How the biaxial strain in the (001) plane is chosen to give HfSnO4 (Cmmm) a wanted band gap

Here it is shown how the biaxial strain in the (001) plane can be found at which the band gap of HfSnO4 (Cmmm) equals 3.756 eV to within 0.010 eV. Each run is a calculation with HSE06 in the unnamed code. Before these calculations, the crystal structures had been relaxed with PBE. The choice of settings is limited, since a run can be set up only at 0, +1, +2 and +3 %.

To begin with, a calculation is made at 0 %. It gives 3.850 eV. The search was started at an extreme setting, and the result came out too high. Only one direction is left open. With +1 %, the next run yields 3.757 eV. The target is therefore met within the tolerance, and the search ends here after two runs.